Search among films that contain oxygen for a given ionisation energy

A search is made among 8 films that contain oxygen for an ionisation energy of 7.00 eV, within 0.05 eV. One candidate at a time is calculated, with SCAN+rVV10 in VASP. Relaxation of the structures was done earlier, with HSE06, a different method. Values of band gap from earlier calculations are given for each candidate in the table below.

```
candidate,crystal structure,film,band gap (eV)
GeO2(101),P4_12_12,4.1 Å,4.14
Ca2PtO4(100),Pbam,11.4 Å,0.65
ZnGeO3(001),Pnma,10.0 Å,1.89
CaSnO3(11-20),R-3,11.0 Å,2.85
LaBiO4(001),C2/c,10.3 Å,1.22
Bi2SeO6(110),Ccce,8.0 Å,3.00
Sr2ScBiO6(11-20),R-3,11.6 Å,1.78
TaGaO4(001),P2/c,7.4 Å,3.38
```

Previous results for films that contain oxygen indicate that a larger band gap mostly comes with a higher ionisation energy. Candidates were chosen with this in mind. For CaSnO3(11-20), taken first, the ionisation energy is 6.56 eV. The value lies below the target. A larger band gap is therefore sought, and TaGaO4(001), at 3.38 eV, gives 7.12 eV. A straight line through the last two points meets the target at a band gap of about 3.27 eV. Bi2SeO6(110) is taken as nearest, at 3.00 eV, and gives 6.97 eV. This crystal matches the target, so the search is stopped. Total: three runs.